The task is to find the biaxial strain in the (001) plane at which HfTiW2O8 (P2/m) has a volume per atom of 11.481 Å³, allowing a deviation of 0.020 Å³. To do so, we perform calculations with r2SCAN in VASP. The available settings are limited to -2.4, -1.2, 0, +1.2 and +2.4 %, and the answer must be sought among these.

A first calculation is made at 0 %. The result is 11.404 Å³. The value so far is too low. We know that stretching a crystal usually gives it more volume, so the next setting to try is +2.4 %. It gives 11.566 Å³. Assuming a straight line through the two most recent points, we expect the target at about +1.1 %. The run at +1.2 %, the nearest available setting, gives 11.491 Å³. The value agrees with the target of 11.481 Å³ within the tolerance, which concludes the search after three runs.